This search targets a density of 11.0 g/cm³ (within 0.2 g/cm³) for TiTe (WC type) by varying the share of Ti replaced by Hf. All runs use r2SCAN+rVV10+SOC in the unnamed code. For this question I was limited to 0, 33.3, 50, 83.3 and 100 %.

The initial run at 50 % gives a value of 9.0 g/cm³. The value lies below the target. With only one point I cannot tell the direction, so I try 0 % next and obtain 6.9 g/cm³.

Following a straight line through the last two runs, the target should lie near 98 %. The nearest available setting, 100 %, gives 11.0 g/cm³. This matches the target of 11.0 g/cm³ within the tolerance, so I stopped the search after three runs.

The table below lists all runs described above, in the order in which I performed them.

```
share replaced (%)  density (g/cm³)
50                              9.0
0                               6.9
100                            11.0
```